Finding the pressure that gives Sb (Pm-3m) a chosen lattice parameter a

Which pressure gives Sb (Pm-3m) a lattice parameter a of 3.014 Å within 0.004 Å? Runs with PET-OMAD-S in UPET answer this. Only the settings 0, 1.5, 3, 4.5 and 6 GPa are available for runs.

At 0 GPa the value is 3.061 Å.

The result is too high, and pressure usually shortens the lattice parameters. The search therefore continues with 3 GPa, giving 3.014 Å. The search is complete after two runs, as this result lies within tolerance.